## Finding the share of Ag replaced by Cu that gives CoAg (WC type) a set net spin moment per atom

The task is to set the share of Ag replaced by Cu so that the net spin moment per atom of CoAg (WC type) is 0.794 μB, give or take 0.004 μB. We use optB86b-vdW calculations in VASP. Before these calculations, the structures had been relaxed with a different method, LDA. Only the following settings are possible for the runs: 0, 25, 50, 75 and 100 %.

We begin with a run at 25 %. It gives 0.806 μB.

The result is too high. One run is not enough to show the direction. So we also run at 75 %, which gives 0.766 μB.

From the last two runs, a straight line puts the target near 40 %. We use 50 %, which is nearest. This gives 0.796 μB.

So the target of 0.794 μB is met within the tolerance. It took three runs.